**Search for a target change in volume per atom among cadmium-doped crystals**

Question: which of the 11 cadmium-doped crystals has a change in volume per atom of -0.610 %, within 0.100 %? I calculate the change in volume per atom with PBEsol in the unnamed code, one candidate at a time. I collect the distance to the site's neighbours of each candidate from earlier calculations in the table below.

```
candidate	crystal structure	defect	mean distance to neighbours (Å)
KLiSe	P4/nmm	Cd-doped, cell of 48 atoms	2.8058
Si3N4	P6_3/m	Cd-doped, cell of 42 atoms	2.0654
CaPd5	P6/mmm	Cd-doped, cell of 36 atoms	3.2539
Cu2HgSiTe4	I-42m	Cd-doped, cell of 40 atoms	2.8140
Al7Si	P4/mmm	Cd-doped, cell of 64 atoms	2.8797
Al	hcp	Cd-doped, cell of 48 atoms	2.8979
BaAl2O4	P6_322	Cd-doped, cell of 42 atoms	2.0874
AlAs	NiAs type	Cd-doped, cell of 48 atoms	2.7441
InGaZnO4	R3m	Cd-doped, cell of 28 atoms	2.1294
Ga2In5As5P2	R3m	Cd-doped, cell of 56 atoms	2.5482
Ga3InP4	Amm2	Cd-doped, cell of 32 atoms	2.4736
```

My choice follows earlier results for cadmium-doped crystals, in which a larger distance to the site's neighbours mostly came with a smaller change in volume per atom.

The first crystal I calculate is Cd-doped Al7Si, with a change in volume per atom of 0.841 %. Above target, so I go to Cd-doped CaPd5, with a larger distance to the site's neighbours of 3.2539 Å, and get -0.592 %. That is the one. I stop here.